The aim is to find the thickness of a film with (10-10) faces that gives AlAs (wurtzite) an ionisation energy of 5.78 eV, to within 0.01 eV. We run calculations with rev-vdW-DF2 in CP2K to find it. The crystal structures were relaxed with r2SCAN before these calculations. Only the following settings are possible for the runs: 3.5, 6.9, 10.4 and 13.9 Å.

We begin with a run at 13.9 Å. It gives 5.49 eV. The search started at one end of the range, and the result was too low. That leaves only the settings on one side. I chose 10.4 Å for the next run. The result was 5.52 eV. The last change was in the right direction. It was not enough, so we go on to 6.9 Å. This gives 5.59 eV. The last step went the right way, but not far enough. So we go further, to 3.5 Å. This gives 5.78 eV. This is within the tolerance of the target, so the search ends.